Search for a target formation energy among crystals that contain nickel

This section identifies which of 12 crystals that contain nickel has a formation energy of −0.2918 eV/atom, within 0.0300 eV/atom. The formation energy is calculated for one candidate at a time with PBEsol in GPAW. From earlier calculations, the candidates have the following values of mean nearest-neighbour distance.

```json
[
  {"candidate": "NiCu", "structure": "CsCl type", "mean nearest-neighbour distance (Å)": 2.4195},
  {"candidate": "Co3Ni3PtW", "structure": "P-4m2", "mean nearest-neighbour distance (Å)": 2.5099},
  {"candidate": "Fe3CoNiPd", "structure": "P4mm", "mean nearest-neighbour distance (Å)": 2.4816},
  {"candidate": "FeNiSi2", "structure": "Pmn2_1", "mean nearest-neighbour distance (Å)": 2.2684},
  {"candidate": "CoNiGe2", "structure": "Pmc2_1", "mean nearest-neighbour distance (Å)": 2.3158},
  {"candidate": "Al2GaNi2", "structure": "P3m1", "mean nearest-neighbour distance (Å)": 2.4187},
  {"candidate": "ZnNiW6", "structure": "Pm-3", "mean nearest-neighbour distance (Å)": 2.5229},
  {"candidate": "CoNi2W", "structure": "F-43m", "mean nearest-neighbour distance (Å)": 2.4682},
  {"candidate": "NiGe", "structure": "P6/mmm", "mean nearest-neighbour distance (Å)": 2.4283},
  {"candidate": "NiAs", "structure": "NiAs type", "mean nearest-neighbour distance (Å)": 2.4209},
  {"candidate": "TiCoNiSi6", "structure": "P3m1", "mean nearest-neighbour distance (Å)": 2.3207},
  {"candidate": "NiPdSi2", "structure": "Pmc2_1", "mean nearest-neighbour distance (Å)": 2.3292}
]
```

Among crystals that contain nickel, a larger mean nearest-neighbour distance has in earlier results mostly gone together with a higher formation energy, and the selection follows this relation. Calculated first, NiPdSi2 has a formation energy of −0.5862 eV/atom. As the result falls short of the target, the next candidate has a larger mean nearest-neighbour distance. This is Al2GaNi2, at 2.4187 Å, which gives −0.5740 eV/atom. A result below the target calls for a crystal with a larger mean nearest-neighbour distance. The next candidate, Co3Ni3PtW (2.5099 Å), gives −0.0454 eV/atom. The last two results, taken on a straight line, point to a mean nearest-neighbour distance of about 2.4674 Å. The closest remaining crystal, CoNi2W with 2.4682 Å, gives 0.0575 eV/atom. Contrary to the guide, the result for CoNi2W lies further from the target. The mean nearest-neighbour distance alone does not decide the outcome, so the search proceeds. Since the result is too high, NiAs is chosen next for its smaller mean nearest-neighbour distance (2.4209 Å). Its calculation yields −0.3230 eV/atom. Following a straight line through the two most recent results leads to a mean nearest-neighbour distance near 2.4248 Å. The next candidate is therefore NiGe, at 2.4283 Å, giving −0.2824 eV/atom. The result matches the target of −0.2918 eV/atom within the tolerance, so this is the crystal that was looked for.